At what share of F replaced by Cl does LiF (rock salt) reach a mean nearest-neighbour distance of 2.3126 Å, to within 0.0300 Å? To find out, we run PBE calculations in VASP at several settings. Calculations are possible at 0, 25, 50, 75 and 100 %, and at no other settings.

Our first setting is 25 %, which gives 2.2195 Å. This is too low. To find out which way the value moves, we make a second run at 0 % and get 2.0296 Å. Since the value moved away from the target, we switch direction and calculate at 50 %, which gives 2.3199 Å. This is within the tolerance of the target, so the search stops here. For exactly 2.3126 Å, interpolation between the runs gives a setting of roughly 48.2 %.